Which of these 9 films with (10-10) faces reaches a density of states near the Fermi level of 0.569 states/eV per atom, to within 0.040 states/eV per atom? To find out, we run r2SCAN calculations in the unnamed plane-wave code, one crystal after another. From earlier calculations, the mean nearest-neighbour distance of every candidate is already known:

| candidate | crystal structure | film | mean nearest-neighbour distance (Å) |
|---|---|---|---|
| Ta2NbC3(10-10) | P-3m1 | 8.2 Å | 2.081 |
| CuSn(10-10) | NiAs type | 3.6 Å | 2.544 |
| Pd(10-10) | hcp | 9.6 Å | 2.685 |
| TaNb5N6(10-10) | P-62m | 8.9 Å | 2.155 |
| Ti3Sn(10-10) | P6_3/mmc | 10.1 Å | 2.842 |
| WMoN2(10-10) | P-3m1 | 9.8 Å | 2.113 |
| Nb2N3(10-10) | P-3m1 | 7.8 Å | 1.803 |
| Ni2Cu7(10-10) | P-31m | 15.0 Å | 2.455 |
| HfCr2(10-10) | P6_3/mmc | 13.0 Å | 2.533 |

Previous results for films with (10-10) faces show density of states near the Fermi level mostly increasing with mean nearest-neighbour distance, so the candidates are chosen with that in mind.

Our first calculation is for WMoN2(10-10), with a result of 0.365 states/eV per atom. We need to go up, so we try TaNb5N6(10-10), whose mean nearest-neighbour distance of 2.155 Å is larger. The calculation gives 0.536 states/eV per atom. Since the value is within the tolerance, this is the crystal the search was meant to find.